The share of Ba replaced by Sr that brings BaTiO3 (R3m) to the wanted band gap

At what share of Ba replaced by Sr does BaTiO3 (R3m) reach a band gap of 2.423 eV, to within 0.020 eV? I run TPSS calculations in Quantum ESPRESSO 7.5 to answer that. I relaxed the crystal structures beforehand with PBE, a different method from the one behind these values. I can run the calculations at 0, 33.3, 66.7 and 100 % and at no other settings.

Starting at 33.3 %, I get a value of 2.585 eV.
Too high so far, and one point does not show which way to move. A second run at 100 % gives 2.305 eV.
The linear estimate from the last two runs puts the target at about 72 %. At 66.7 %, the closest setting I can use, the value is 2.433 eV.
This meets the target 2.423 eV within the tolerance, so no further runs are needed.

The table below lists all the runs I describe above, in the order I ran them.

```json
[
  {"share replaced (%)": 33.3, "band gap (eV)": 2.585},
  {"share replaced (%)": 100, "band gap (eV)": 2.305},
  {"share replaced (%)": 66.7, "band gap (eV)": 2.433}
]
```